We wish to know the share of N replaced by As at which the Young's modulus of BN (zinc blende) comes to 879 GPa, give or take 30 GPa. Calculations with PBEsol, carried out in VASP 6.6.1, will settle the question. The settings at which a run can be made are 0, 25, 50, 75 and 100 %, and none besides.

The opening run is made at 75 %, and it returns 344 GPa.

We are below the target, but with only one point we cannot say which way to move. A run at 25 % gives 549 GPa.

Not far enough yet, although the direction is right. A run further on, at 0 %, returns 873 GPa.

That result is close enough to the target of 879 GPa, and the search ends after three runs.